## Screening crystals of space group R-3m for a target band gap

Which of 10 crystals of space group R-3m has a band gap of 3.832 eV, to within 0.200 eV? Each candidate is calculated in turn with HSE06@PBE in GPAW. The geometries come from an earlier relaxation with r2SCAN+D3(BJ).

Each candidate's mean atomic mass is available beforehand and is given in the table.

| candidate | mean atomic mass (u) |
|---|---|
| Bi2TeSe2 | 140.70 |
| CdCl2 | 61.10 |
| B4PN3 | 14.53 |
| GaS | 50.89 |
| Bi2Te3 | 160.15 |
| Zn3CdCl8 | 49.35 |
| Bi2Se3 | 130.97 |
| CdBr2 | 90.74 |
| Bi2S3 | 102.83 |
| Cd2I3Cl | 106.83 |

For crystals of space group R-3m, previous results suggest that the band gap is mostly smaller when the mean atomic mass is higher, and the candidates are chosen with this in mind.

The first calculation, for Bi2S3, gives a band gap of 1.270 eV. Since this lies below the target, the next candidate is Zn3CdCl8, with a lower mean atomic mass of 49.35 u. It gives 5.353 eV. Drawing a straight line through the two latest results gives a mean atomic mass of about 69.27 u. CdCl2, with 61.10 u, is the nearest of those remaining and gives 4.814 eV. The last two results, joined by a straight line, reach the target at a mean atomic mass of approximately 82.51 u. The next candidate is therefore CdBr2 (90.74 u), giving 3.858 eV. This crystal is therefore the one that was looked for, and no further candidates need checking.